This search covers 16 crystals of space group P-6m2. The target is a maximum zone-centre phonon frequency without LO shift of 242.0 cm⁻¹, within 20.0 cm⁻¹. PET-MAD-S 1.6 calculations in UPET are run for one candidate at a time.

The candidates and their mean nearest-neighbour distances, known from earlier calculations, are shown in the table below.

```json
[
  {"candidate": "TaNbGe2", "mean nearest-neighbour distance (Å)": 2.548},
  {"candidate": "Al4P2S3", "mean nearest-neighbour distance (Å)": 2.403},
  {"candidate": "ScZn2Te3F", "mean nearest-neighbour distance (Å)": 2.677},
  {"candidate": "Cs3HBr2", "mean nearest-neighbour distance (Å)": 3.486},
  {"candidate": "BaLiP", "mean nearest-neighbour distance (Å)": 2.837},
  {"candidate": "ZrTaN2", "mean nearest-neighbour distance (Å)": 2.225},
  {"candidate": "Al2In3Ag3", "mean nearest-neighbour distance (Å)": 2.854},
  {"candidate": "Na8Li3InPb4", "mean nearest-neighbour distance (Å)": 3.116},
  {"candidate": "Mg2MoN2Cl", "mean nearest-neighbour distance (Å)": 2.127},
  {"candidate": "Ta2InSnS4", "mean nearest-neighbour distance (Å)": 2.557},
  {"candidate": "Sc2TaNbN4", "mean nearest-neighbour distance (Å)": 2.204},
  {"candidate": "HfTiN2", "mean nearest-neighbour distance (Å)": 2.182},
  {"candidate": "TiWPC", "mean nearest-neighbour distance (Å)": 2.241},
  {"candidate": "Lu2AlAs3", "mean nearest-neighbour distance (Å)": 2.779},
  {"candidate": "Cu3BiP", "mean nearest-neighbour distance (Å)": 2.296},
  {"candidate": "Na6SeC", "mean nearest-neighbour distance (Å)": 2.657}
]
```

Among crystals of space group P-6m2, a larger mean nearest-neighbour distance mostly goes with a lower maximum zone-centre phonon frequency without LO shift. The search uses this rule to choose the next candidate.

The calculation for Cu3BiP comes first. It yields 470.3 cm⁻¹.

This is too high. A crystal with a larger mean nearest-neighbour distance is next: Al2In3Ag3, with 2.854 Å. It gives 232.3 cm⁻¹.

This matches the target of 242.0 cm⁻¹ within the tolerance. It is the crystal that was sought.